The exercise asked at which biaxial strain in the (001) plane the net spin moment per atom of MnCoNiPt (Pmmm) reached 1.079 μB, within 0.005 μB. Calculations with LDA in FLEUR were used to answer it. Before these calculations, the crystal structures had been relaxed with PBEsol. Only -1.5, 0, +1.5 and +3 % were open to calculation, so the answer had to be chosen from among these values.

The first run, at 0 %, gave 1.012 μB. As the first value was too low and its trend unknown, a second run was made at +1.5 %, which gave 1.040 μB. The linear estimate from the last two runs was about +3.6 %. The closest setting available was +3 %, and it gave 1.082 μB. The result was close enough to 1.079 μB, within the tolerance, and the search stopped here.